# Screening crystals of three elements for a set mean nearest-neighbour distance

We search 12 crystals of three elements for a mean nearest-neighbour distance of 3.00 Å, allowing 0.02 Å either way. One candidate at a time, the mean nearest-neighbour distance is calculated with MACE-MPA-0+D3(BJ) in MACE 0.3.16.

The table below lists the mean atomic mass of each candidate, which is already known.

```
candidate        mean atomic mass (u)
Ca3SbN (Pm-3m)                     51
Cd4HgS5 (Cm)                       81
GaInSe2 (R3m)                      86
In8Se5S3 (Cm)                      88
GaInO2 (R3m)                       54
Bi4S3O3 (C2)                       98
NaLiS2 (P-6m2)                     24
LuScO3 (I4/mcm)                    54
Y4S5O (Cm)                         53
Ga2InN3 (Imm2)                     49
HfTiO4 (P2_1)                      48
Sb2Te2Se (R-3m)                   116
```

For crystals of three elements, earlier results point to a simple trend: the mean atomic mass and the mean nearest-neighbour distance tend to rise together, so a higher mean atomic mass mostly means a larger mean nearest-neighbour distance. That trend guides our choice.

1. The first candidate is Y4S5O, and its mean nearest-neighbour distance comes out at 2.53 Å.
2. Too low. The next candidate should have a higher mean atomic mass, so we pick Bi4S3O3, with 98 u, and get 2.39 Å.
3. Bi4S3O3 did not behave as the rule of thumb suggested: its result moved away from the target. So the mean atomic mass is not the whole story, and we keep searching. We are too low, which points to a crystal with a higher mean atomic mass. With 116 u, Sb2Te2Se fits, and it gives 2.99 Å.

That makes this crystal the one we wanted, and the search is done.